Which biaxial strain in the (0001) plane brings WMoSe2S2 (P3m1) to the target band gap?

This part looks for the biaxial strain in the (0001) plane that gives WMoSe2S2 (P3m1) a band gap of 1.077 eV, within 0.002 eV. All runs use HSE06@PBE in GPAW 26.7.0. We took structures that had already been relaxed with PBE+D3(BJ). The workflow supports runs at 0, +1, +2 and +3 % and at no other settings.

At 0 %, the first run gives 1.093 eV.

A first run at the outermost setting gave a value that was too high. The only way to go from there is toward the other end, so we tried +2 % next and got 1.070 eV.

A linear estimate based on the last two runs gives about +1.4 %. The closest available choice is +1 %, which yields 1.081 eV.

Between +1 % and +2 % the result crosses the target of 1.077 eV, but there is no setting between them to try, and neither result is within the tolerance. The best we have is +1 %, at 1.081 eV. A linear estimate puts the crossing near +1.4 %.